**Screening of films that contain oxygen for a chosen band gap**

One at a time, 13 films that contain oxygen are calculated with r2SCAN in the unnamed plane-wave code until one gives a band gap of 4.15 eV within 0.20 eV. For each candidate, the mean nearest-neighbour distance from earlier calculations is shown below.

```
candidate        crystal structure                     film  mean nearest-neighbour distance (Å)
Zn2CuAs2O8(001)                P-1                   12.6 Å                                1.745
Mg5Zn2O7(110)                    –  10 Å, Zn at the surface                                2.058
ThSiO4(110)               I4_1/amd                    5.0 Å                                1.753
Li2SiO3(110)                Cmc2_1                    9.2 Å                                1.685
CaSnO3(10-11)                  R-3                    4.5 Å                                2.112
LiAlO2(11-20)                 R-3m                   11.2 Å                                1.889
InCuO2(11-20)                 P3m1                    7.0 Å                                1.965
GaInO3(0001)                   R-3                   14.3 Å                                1.981
BeO(110)                  P4_2/mnm                    4.9 Å                                1.535
Ba3MoO6(010)                  C2/m                    6.0 Å                                2.110
ScTaO4(010)                   C2/c                   16.2 Å                                1.930
SiO2(110)                   C222_1                    4.3 Å                                1.622
Mo2O3(10-11)                  R-3c                    9.7 Å                                1.994
```

Within films that contain oxygen, previous results link a larger mean nearest-neighbour distance mostly to a smaller band gap. The next candidate is chosen with this in mind.

1. We begin with Mo2O3(10-11), obtaining 0.00 eV.
2. A smaller mean nearest-neighbour distance is needed, and SiO2(110) (1.622 Å) is calculated next, returning 6.44 eV.
3. A straight line through the last two results puts the target at a mean nearest-neighbour distance of about 1.754 Å. Closest among those left is ThSiO4(110) (1.753 Å), which gives 4.37 eV.
4. A larger mean nearest-neighbour distance is needed, and LiAlO2(11-20) (1.889 Å) is calculated next, returning 4.27 eV.

This identifies the crystal sought, which concludes the search.